At which strain along [11-20] under uniaxial stress does the volume per atom of GeTe (R3m) reach 26.169 Å³, within 0.008 Å³? We answer this with PBEsol calculations in VASP. You can only run the calculation at the following settings: 0, +0.5, +1 and +1.5 %.

Our first run is at +1.5 %. The result is 26.343 Å³. At this point the result is too high, and stretching a crystal usually gives it more volume. The search therefore continues with +0.5 %, which yields 26.232 Å³. From a straight line through the last two points, the target should lie near -0.07 %. The closest setting we can use is 0 %, and there the result is 26.175 Å³. This is within the tolerance, so the search ends here.